At which strain along [100] under uniaxial stress does the volume per atom of TiSi (Pnma) come to 14.781 Å³, within 0.010 Å³? We answer this with PET-OMat-S runs in UPET. We can run the calculations only at -3.6, -2.4, -1.2 and 0 %.

We begin with 0 %, which yields 14.949 Å³. So far the value is too high, and stretching a crystal usually gives it more volume. This points to −2.4 % as the next setting. It gives 14.783 Å³. This meets the target of 14.781 Å³, so no further runs are needed.